Calculations with VASP 6.6.1 at the rev-vdW-DF2 level were carried out candidate by candidate to find which of 9 sheets that contain iodine has a band gap of 1.93 eV within 0.08 eV.

Earlier calculations provide the mean nearest-neighbour distance for every candidate, as summarized below.

| candidate | form | mean nearest-neighbour distance (Å) |
|---|---|---|
| TiAsI | single layer | 2.634 |
| Fe2AsI | 2 layers | 2.486 |
| LiFeI4 | single layer | 2.773 |
| MnI2 | 3 layers | 2.891 |
| GeSnPI | single layer | 2.648 |
| Tl2ICl | single layer | 3.117 |
| FeCoPI | single layer | 2.243 |
| NiIBr | 2 layers | 2.615 |
| TaInPI | single layer | 2.619 |

The choice among the candidates is guided by earlier results for sheets that contain iodine, in which a larger mean nearest-neighbour distance mostly came with a larger band gap. For the first candidate, TaInPI, the calculation gives 0.00 eV. The value lies below the target, and the next candidate, Tl2ICl, has a larger mean nearest-neighbour distance of 3.117 Å. It yields 2.14 eV. As the result is too high, MnI2 was taken next because of its smaller mean nearest-neighbour distance, 2.891 Å, and it gives 0.87 eV. The search therefore concludes without finding a suitable crystal. According to the guiding rule and the values obtained so far, the mean nearest-neighbour distance of the wanted crystal should lie between 2.891 Å and 3.117 Å, but every untried candidate lies outside this window. The nearest value, 2.14 eV, was found for Tl2ICl.